Which strain along [100] under uniaxial stress gives Mg3ZnO4 (Pmmm) a volume per atom of 9.31 Å³, within 0.01 Å³? This is determined with PBEsol in VASP 6.6.1. No settings other than -3, -2, -1 and 0 % are available for runs.

At −2 % the result is 9.33 Å³. So far the result is too high, and because stretching a crystal usually gives it more volume, the search moves to −3 %: 9.28 Å³. The search ends without a match. The results for −3 % and −2 %, which are neighbours, bracket 9.31 Å³, yet both fall outside the tolerance. The closest is −2 % at 9.33 Å³, and linear interpolation puts the target near −2.4 %.